Suppose we need the mean nearest-neighbour distance of Sn (P6_3/mmc) to be 2.7848 Å, to within 0.0020 Å. At which biaxial strain in the (11-20) plane does that happen? Calculations with GFN1-xTB in tblite 0.8.0 can tell us. Keep in mind that runs can only be done at the following settings: -3, -2, -1 and 0 %.

To begin, a run at 0 % yields 2.8170 Å. So far the value is too high. Since stretching a crystal usually moves its atoms apart, the next setting should lie on the side this points to, so we try -2 %. It gives 2.7938 Å.

A straight line through the last two runs reaches the target at about -2.8 %. The nearest available setting is -3 %, which gives 2.7842 Å. We are now within the tolerance, which ends the search after three runs.